The question is which of 10 crystals that contain bromine has an elastic constant C12 of 35 GPa, within 1 GPa. The elastic constant C12 is calculated with PET-MAD-S 1.6 in UPET, one candidate at a time.

From earlier calculations we already know the mean nearest-neighbour distance of each candidate:

| candidate | structure | mean nearest-neighbour distance (Å) |
|---|---|---|
| Au4BrN | I-4m2 | 2.2254 |
| NaCaLaBr6 | P312 | 2.9320 |
| Sr2AsBr | R-3m | 3.1401 |
| CsTlBr2 | P-3m1 | 3.4439 |
| Na4MgTe2Br2 | I4/mmm | 2.8341 |
| SrMgBr4 | R-3m | 2.8292 |
| Ag3SBr | R3 | 2.5841 |
| Cs2LiAsBr6 | P4/mmm | 2.8507 |
| NaAgBrCl | R3m | 2.8260 |
| BaSrBrN | R3m | 2.8400 |

Among crystals that contain bromine, a larger mean nearest-neighbour distance has mostly gone together with a lower elastic constant C12 in earlier results, and we can use that to pick candidates.

First up is Sr2AsBr, with an elastic constant C12 of 19 GPa. We are below the target, so I chose NaCaLaBr6, which has a smaller mean nearest-neighbour distance (2.9320 Å). The calculation gives 18 GPa. So NaCaLaBr6 didn't follow the trend. Its result is further off, and the mean nearest-neighbour distance is evidently not all that counts. To bring the value up, the next candidate needs a smaller mean nearest-neighbour distance. That is NaAgBrCl, with 2.8260 Å, which gives 26 GPa. The result is below the target, so I moved to a crystal with a smaller mean nearest-neighbour distance, namely Ag3SBr (2.5841 Å). That gives 35 GPa. So this crystal is the one, found after four runs.